This section determines the pressure at which BaSe (rock salt) attains a volume per atom of 35.632 Å³, with a tolerance of 0.060 Å³. All runs use r2SCAN in GPAW 26.7.0. The settings open to calculation are 0, 0.5, 1 and 1.5 GPa.

At 0 GPa, the calculation yields 36.910 Å³. The value so far is too high. It is known that pressure lowers the volume per atom. The next setting is therefore 0.5 GPa, on the side this points to. It gives 36.446 Å³. The last two runs define a straight line. It meets the target at roughly 1.38 GPa, so the next run is at 1.5 GPa. The value is 35.613 Å³. The result falls within the tolerance around the target. The search is complete after three runs.